# Finding the biaxial strain in the (0001) plane that gives TaVC2 (R-3m) a chosen density

At which biaxial strain in the (0001) plane does the density of TaVC2 (R-3m) reach 10.294 g/cm³, within 0.010 g/cm³? PBE calculations in VASP answer this. Only -0.5, 0, +0.5 and +1 % are available as settings for the runs.

The search begins at -0.5 %, which gives 10.508 g/cm³. The current result is too high. We use the fact that stretching a crystal usually lowers its density and choose 0 % as the next setting. This run gives 10.436 g/cm³.

A straight line through the last two runs reaches the target at about +0.99 %. The nearest available setting, +1 %, gives 10.292 g/cm³. That is close enough to the target 10.294 g/cm³, and the search ends. It takes three runs in total.

Here are all the runs from the steps above, listed in the order in which they run.

```
strain (%)  density (g/cm³)
-0.5                 10.508
0                    10.436
1                    10.292
```